### A step-by-step screen of films with (0001) faces that contain titanium for a wanted density of states near the Fermi level

Suppose we need a crystal with a density of states near the Fermi level of 1.405 states/eV per atom, within 0.030 states/eV per atom, and we have 10 films with (0001) faces that contain titanium to choose from. The density of states near the Fermi level is calculated with PBEsol in VASP 6.6.1, one candidate at a time.

The table below lists the mean nearest-neighbour distance of all candidates, taken from calculations done earlier.

```
candidate,crystal structure,film,mean nearest-neighbour distance (Å)
Ti11Ta2(0001),–,"12 Å, Ta at the surface",2.6183
Ti3In(0001),P6_3/mmc,7.1 Å,2.8473
TiOF(0001),R-3m,17.3 Å,2.0872
TiNi3(0001),P6_3/mmc,18.5 Å,2.4573
Zr2Ti11(0001),–,"12 Å, Zr at the surface",2.6837
Ti11Nb2(0001),–,"12 Å, Nb at the surface",2.6181
Ti6SnPb(0001),–,"10 Å, Sn at the surface",2.7819
Zr3Ti2(0001),–,"13 Å, Ti at the surface",2.9411
HfTi6In(0001),–,"9 Å, In at the surface",2.7648
Ti6InPb(0001),–,"10 Å, In at the surface",2.7847
```

We can let earlier results guide the search. Among films with (0001) faces that contain titanium, those with a larger mean nearest-neighbour distance have mostly also shown a higher density of states near the Fermi level.

A first calculation for Ti6SnPb(0001) gives 1.268 states/eV per atom.

The result is too low. Following our rule, we turn to Ti3In(0001), which has a larger mean nearest-neighbour distance of 2.8473 Å, and obtain 2.222 states/eV per atom.

Estimate by straight line: mean nearest-neighbour distance ≈ 2.7913 Å. Next Ti6InPb(0001) (2.7847 Å): 1.311 states/eV per atom.

This is where the search finishes, and it finishes without finding the crystal we wanted. From what we have learned so far, and following the rule behind the search, its mean nearest-neighbour distance ought to fall between 2.7847 Å and 2.8473 Å. None of the remaining candidates has a mean nearest-neighbour distance in that interval, so no further runs are needed. For reference, the best result came from Ti6InPb(0001), at 1.311 states/eV per atom.